Calculations with rev-vdW-DF2 in VASP are used to find the strain along [1-100] under uniaxial stress at which the basal-plane lattice thermal conductivity at 300 K of MoS2 (P6_3/mmc) equals 94.0 W/(m K) to within 0.3 W/(m K). Calculations are restricted to the settings -3, -2, -1 and 0 %.

Run 1 at -2 %: 92.8 W/(m K).

The result lies below the target. A second run at 0 % is made to find the direction and yields 87.9 W/(m K).

Wrong direction. Going back past the earlier setting to -3 % gives 94.0 W/(m K).

This agrees with the target within tolerance, which ends the search.